Determination of the strain along [001] under uniaxial stress that sets the density of ZrGeO4 (I4_1/a)

At which strain along [001] under uniaxial stress does the density of ZrGeO4 (I4_1/a) come to 5.930 g/cm³, to within 0.004 g/cm³? Calculations with rigid-ion Morse in LAMMPS are used to find out. Settings other than 0, +0.75, +1.5 and +2.25 % cannot be run.

At +0.75 %, the calculated value is 5.956 g/cm³. So far the value is too high. It is known that stretching a crystal usually lowers its density. The next setting is therefore +1.5 %, which gives 5.927 g/cm³. At +1.5 %, the value of 5.927 g/cm³ meets the target. No further runs are needed.